For Zr3TiN4 (P4/mmm), the question is what biaxial strain in the (001) plane gives a maximum zone-centre phonon frequency without LO shift of 581 cm⁻¹, within 1 cm⁻¹. Runs at different settings were calculated in UPET with PET-MAD-S 1.6. It should be kept in mind that runs are possible only at -0.75, 0, +0.75 and +1.5 %.

A first run is made at 0 %, and it gives 587 cm⁻¹. Because the result is too high and the direction is not yet known, a second run is made at +0.75 %. This gives 593 cm⁻¹. Drawing a straight line through the last two results puts the target at about -0.75 %. The closest available setting is -0.75 %, and there the value is 581 cm⁻¹. The result is within the tolerance, so the search is complete after three runs.